Search over 15 crystals that contain tantalum for a formation energy of −1.56 eV/atom within 0.08 eV/atom. Method: PBE in GPAW 26.7.0, one candidate per run.

Candidates with their known mean atomic mass:

| candidate | structure | mean atomic mass (u) |
|---|---|---|
| ZrTaVSi6 | P2 | 54.63 |
| ZrTa3C4 | Pm-3m | 85.26 |
| TaReSi4 | C2/m | 79.92 |
| TaNO | C2/m | 70.32 |
| Ta3SiGe4 | P-43m | 107.68 |
| TaSbO5 | I4mm | 54.67 |
| TiTa | CsCl type | 114.41 |
| HfTa2N3 | P-3m1 | 97.07 |
| TaBiS5 | Pm | 78.60 |
| Ta2Nb | P-3m1 | 151.60 |
| TaNbMo2 | Heusler | 116.44 |
| Na2TaNbN4 | C2/m | 46.98 |
| HfTa2ZnO8 | P2 | 61.15 |
| Na3TaH6O7 | R3 | 21.64 |
| Ta8Co3Ni | P422 | 140.26 |

Among crystals that contain tantalum, a higher mean atomic mass has mostly gone with a higher formation energy in earlier results, and the choice follows this.

TaReSi4 comes first and yields −0.38 eV/atom.

Too high, hence Na2TaNbN4, with mean atomic mass 46.98 u, which is lower. It gives −0.84 eV/atom.

The result is too high. Na3TaH6O7, with the lower mean atomic mass of 21.64 u, follows and gives −1.60 eV/atom.

This matches −1.56 eV/atom within the tolerance, so this crystal is the one looked for.